Searching among crystals that contain germanium for a wanted shear modulus

The task is to find, among 12 crystals that contain germanium, a crystal with a shear modulus of 76.23 GPa, give or take 3.00 GPa. Calculations with SevenNet-l3i5, carried out in SevenNet, are made for one candidate after another. From earlier calculations, we know the mean nearest-neighbour distance of each candidate. The values are collected in the table below.

| candidate | mean nearest-neighbour distance (Å) |
|---|---|
| Si5GeSn2 (Pm) | 2.456 |
| Ge8Te3Se2S3 (C2/m) | 2.692 |
| HfTiGe2 (P2_1/m) | 2.636 |
| HfGeO4 (I4_1/amd) | 1.822 |
| SiGe (Pmm2) | 2.402 |
| Ge2TeS3 (R-3m) | 2.513 |
| Ge3Bi2Te3Se3 (C2/m) | 2.895 |
| ZrHfGe2O8 (I-4m2) | 1.827 |
| FeRhGe (P-62m) | 2.512 |
| Ti2TaSi4Ge2 (P2) | 2.558 |
| Ta4AlGeC2 (P-6m2) | 2.344 |
| PdPtGe (P-62m) | 2.539 |

In earlier results for crystals that contain germanium, a larger mean nearest-neighbour distance has mostly been accompanied by a lower shear modulus. We use this trend to decide which of the candidates to examine.

Our first calculation is for Ti2TaSi4Ge2, and it returns a shear modulus of 68.77 GPa.

Because the last value is too low, the next candidate should have a smaller mean nearest-neighbour distance. FeRhGe, at 2.512 Å, is chosen and yields 41.68 GPa.

Contrary to the rule of thumb, FeRhGe takes us further from the target. The mean nearest-neighbour distance evidently does not decide everything, and we carry on. Being below the target, the result points toward a smaller mean nearest-neighbour distance, so we calculate Ta4AlGeC2 (2.344 Å) and find 74.46 GPa.

Because this result meets the target of 76.23 GPa within the tolerance, this crystal is the one the search was after.